Finding the pressure that gives WMoTe2S2 (P-6m2) a chosen maximum zone-centre phonon frequency without LO shift

Let me now determine at which pressure the maximum zone-centre phonon frequency without LO shift of WMoTe2S2 (P-6m2) equals 419 cm⁻¹ to within 1 cm⁻¹. I calculate it with PBE+D3(BJ), running GPAW. My calculations are limited to the following settings: 0, 2, 4 and 6 GPa.

My first calculation is at 0 GPa. It gives 405 cm⁻¹.

Since the first run sat at the edge of the range and fell short, I can only move in one direction. I take 4 GPa and obtain 414 cm⁻¹.

If the value changed linearly, the target would be reached at about 6.2 GPa. The closest available setting is 6 GPa. It gives 419 cm⁻¹.

The result lies within the tolerance of the target, so I am done after three runs.